Runs with evGW0@r2SCAN in VASP 6.6.1 determine at which strain along [010] under uniaxial stress the band gap of SrSnO3 (Imma) equals 3.912 eV, within 0.010 eV. All calculations use structures relaxed beforehand with HSE06. For this question, the workflow performs runs at 0, +1.2, +2.4 and +3.6 % and at no intermediate setting.

At +3.6 %, the first calculation yields 3.731 eV. An extreme setting gives the first value, and that value is too low. The search therefore continues on the one remaining side with +1.2 %, which returns 3.913 eV. The target of 3.912 eV is met within the tolerance, so no further run is needed.